# Finding the biaxial strain in the (001) plane that sets the in-plane stress of Zn5TeSe3S (Imm2)

Target: an in-plane stress of 0.55 GPa for Zn5TeSe3S (Imm2), within 0.10 GPa. Setting: biaxial strain in the (001) plane. Method: PBE in VASP. Calculations are available only at -1.6, -0.8, +0.8 and +1.6 %.

A first run at -1.6 % yields -1.24 GPa. So far the value is too low. The next setting is -0.8 %, chosen because more stretching needs more tensile stress. It gives -0.60 GPa.

Drawing a straight line through the last two results points to about +0.64 %. At the nearest setting, +0.8 %, the result is 0.57 GPa. This value is close enough to 0.55 GPa. The search is complete after three runs.